You want to know what biaxial strain in the (0001) plane brings the minimum direct gap of AlAuO2 (P6_3/mmc) to 1.81 eV, give or take 0.01 eV. I find out with PBEsol in VASP. Keep in mind that the setup allows -1, -0.5, 0, +0.5 and +1 % and nothing else.

Starting at 0 %, I get a value of 1.75 eV.
The value is too low. With only one run I cannot tell the direction, so I try -1 % next and get 1.70 eV.
The linear estimate from the last two runs puts the target at about +1.20 %. At +1 %, the closest setting I can use, the value is 1.80 eV.
It falls within the tolerance, which ends the search after three runs.